PtSi (Pnma): matching a target density of states near the Fermi level by adjusting the share of Pt replaced by Zr

The question here is at which share of Pt replaced by Zr the density of states near the Fermi level of PtSi (Pnma) reaches 0.336 states/eV per atom, within 0.020 states/eV per atom. We answer it with PBEsol calculations in the unnamed code. Runs can be done at 0, 6.25, 12.5 and 25 %, but not at any setting in between or beyond.

A first calculation at 6.25 % yields 0.294 states/eV per atom. We are below the target, and with only one run we cannot say which way to go. Trying 25 % gives 0.474 states/eV per atom. Drawing a straight line through the last two points puts the target near 10.6 %, so we run at 12.5 %, the closest setting available, and get 0.377 states/eV per atom. No setting hits the target. The target of 0.336 states/eV per atom lies between the results for 6.25 % and 12.5 %, which are neighbouring settings, but neither is close enough. The nearest is 12.5 % with 0.377 states/eV per atom. A straight line between the two results reaches the target at about 9.4 %.